We asked at which biaxial strain in its plane the mean nearest-neighbour distance of MoSe2 (single layer) reaches 2.5169 Å, to within 0.0006 Å, and answered this with PBEsol calculations in GPAW. The setting can take only the values -1, -0.5, 0, +0.5 and +1 %, and no other values were available for the calculations.

The search begins at 0 %, with a result of 2.5154 Å.

At this point the value is too low. It is known that stretching a crystal usually moves its atoms apart. Following this, we chose +0.5 %, which gives 2.5186 Å.

Settings 0 % and +0.5 % are adjacent, and their results enclose the target of 2.5169 Å. Neither is close enough, however. The best available choice is 0 %, which gives 2.5154 Å. Drawing a straight line between the two results, one would expect the target near +0.23 %.